Target: a band gap of 0.77 eV for Ba2ZrHfO6 (P4/mmm), within 0.08 eV. The setting varied is share of O replaced by S, and each run is carried out with PBE in GPAW 26.7.0. Only the settings 0, 16.7, 50, 91.7 and 100 % are available for runs in this workflow.

We start at 50 %, which gives 1.03 eV. Too high. A single run cannot indicate the direction of change, so we try 91.7 % next, which gives 0.62 eV. Neither 50 % nor 91.7 % gives a result within the tolerance, although the target of 0.77 eV lies between their values and no setting exists between them. The best available is 91.7 % with 0.62 eV. By straight-line interpolation, the target would be reached at about 76.4 %.